## Searching crystals of three elements for a target effective electron mass

Among 11 crystals of three elements, you look for an effective electron mass of 0.46 mₑ, with a tolerance of 0.02 mₑ. The calculations run one by one in FLEUR with PW91. A separate PBEsol relaxation fixed the crystal structures before this step. We start from known values. The next table gives the band gap of each candidate from earlier work.

| candidate | structure | band gap (eV) |
|---|---|---|
| MgAl2C2 | P-3m1 | 1.76 |
| ScInN2 | R3m | 1.34 |
| TiSiC2 | R3m | 1.29 |
| Ba3SO2 | I4/mmm | 1.88 |
| YAlO3 | Imma | 4.45 |
| YInN2 | P-3m1 | 0.83 |
| NbAlO4 | P2/c | 3.28 |
| NaLi2F3 | Immm | 7.65 |
| Na2LiF3 | Immm | 6.83 |
| ZrGeO4 | Cmmm | 1.44 |
| ScAl2N3 | I-4m2 | 2.47 |

Among crystals of three elements, those with a larger band gap mostly have a larger effective electron mass in earlier results, and this guides our choice. The first candidate is Na2LiF3, and its effective electron mass comes out as 0.63 mₑ. To bring the value down, you take YAlO3, with a smaller band gap (4.45 eV), and obtain 0.80 mₑ. The rule of thumb fails for YAlO3, whose result lies further from the target. Other factors besides the band gap matter, and the search continues. To bring the value down, you take Ba3SO2, with a smaller band gap (1.88 eV), and obtain 0.46 mₑ. The value is close enough to 0.46 mₑ, so this crystal is the answer.